The mean nearest-neighbour distance of HfTi3O8 (Pm) depends on the biaxial strain in the (001) plane. We seek the setting that gives 1.854 Å, within 0.001 Å, using calculations with PET-OMAD-S in UPET 0.3.1. Calculations are available only at the following settings: -2, -1, 0, +1 and +2 %.

The first run, at -1 %, gives 1.849 Å. We know from physics that stretching a crystal usually moves its atoms apart. With the present value too low, the appropriate next setting is +1 %, and the calculation there gives 1.858 Å. Drawing a straight line through the two most recent points, we expect the target at roughly +0.1 %. The closest setting we can use is 0 %. It gives 1.854 Å. This value is close enough to 1.854 Å, and the search is complete after three runs.